The strain along [11-20] under uniaxial stress at which the minimum direct gap of MoSe2 (P6_3/mmc) reaches 2.08 eV, within 0.01 eV, is determined from HSE06@PBE calculations performed with GPAW 26.7.0. Prior to these calculations, all structures were relaxed with PBE+D3(BJ). No settings other than -1.5, -0.75, 0, +0.75 and +1.5 % were available for the calculations.

The first run, at 0 %, gives 2.05 eV.

Being too low, this value is followed by a second run at +0.75 %, which is needed to determine the direction of change and gives 2.01 eV.

Linear estimation based on the last two runs gives a setting of about -0.56 %. The run at -0.75 %, the closest available, results in 2.08 eV.

This result is within the tolerance, so the search was concluded.